## Search over strain along [0001] under uniaxial stress for a specified mean nearest-neighbour distance of Co3PtSnS2 (R-3m)

At what strain along [0001] under uniaxial stress does Co3PtSnS2 (R-3m) have a mean nearest-neighbour distance of 2.2876 Å, within 0.0005 Å? This is determined by calculation, using PET-OMat-S in UPET. For this study, calculations are possible at -1.6, -0.8, 0, +0.8 and +1.6 % and at no other setting.

The first run, at 0 %, gives 2.2905 Å. Because stretching a crystal usually moves its atoms apart, a value that is too high points towards -0.8 %. That setting is run next and yields 2.2879 Å. This is within tolerance of the target, so the search ends after two runs.